## ZnO (wurtzite): lattice parameter a against share of O replaced by S

For ZnO (wurtzite), the lattice parameter a is to be brought to 3.6734 Å within 0.0300 Å by choosing the share of O replaced by S. Runs use r2SCAN in the unnamed plane-wave code. The choice is restricted to 0, 12.5, 50, 75 and 100 %.

The search begins at 0 %, which gives 3.2352 Å.

The first run used the setting at one end of the range, and its value was too low. Only settings on one side remain, so 50 % is next. It gives 3.5164 Å.

A straight line through the two latest points meets the target at roughly 78 %. Next is 75 %, the nearest available, giving 3.6599 Å.

This lies close enough to the target of 3.6734 Å, and the search stops after three runs.